Searching crystals of 5 elements for a chosen effective hole mass

The task: find, among 12 crystals of 5 elements, a crystal whose effective hole mass equals 1.13 mₑ to within 0.06 mₑ. r2SCAN calculations in VASP 6.6.1 handle one candidate at a time. Before these calculations, PBEsol relaxes the crystal structures.

From earlier calculations we already know the band gap of every candidate. The table collects these values.

```
candidate,structure,band gap (eV)
Ge2Sn2TeSeS2,P1,0.39
CaZrHfPbO6,I-4,3.87
Al5Ga2InAs6P2,Pm,1.61
Mg2ZnCdS3O,Pm,1.80
MgCdGeSnO6,R3,2.21
Li4Ti2SiPbO10,P-4m2,2.31
Li4TaV2BiO12,R3,1.67
Cs2SnPbI4Br2,Pmmm,0.73
Mg8Hg4TeSe4S7,P3m1,1.09
ZrHfGeSnO8,Pmmm,1.91
Ba2BiSbCl2O4,Amm2,3.46
BaSrTiPbO6,F-43m,2.09
```

Among crystals of 5 elements, a larger band gap mostly goes with a larger effective hole mass, according to earlier results. This guides our choice of candidates.

The search begins with Ba2BiSbCl2O4 and obtains 3.09 mₑ. The value lies above the target, so the next candidate has a smaller band gap: Mg8Hg4TeSe4S7 at 1.09 eV, giving 0.31 mₑ. A linear estimate from the last two results suggests a band gap of roughly 1.79 eV. The closest remaining candidate is Mg2ZnCdS3O (1.80 eV), which yields 0.71 mₑ. A straight line through the last two results places the target at a band gap of about 2.55 eV. Among the remaining candidates, Li4Ti2SiPbO10 comes nearest, with 2.31 eV, and gives 1.65 mₑ. Fitting a straight line to the last two results places the target at a band gap of about 2.03 eV. BaSrTiPbO6, at 2.09 eV, is the closest of those left, and its result is 1.16 mₑ. The result satisfies the target 1.13 mₑ, so the search ends here. It takes five runs.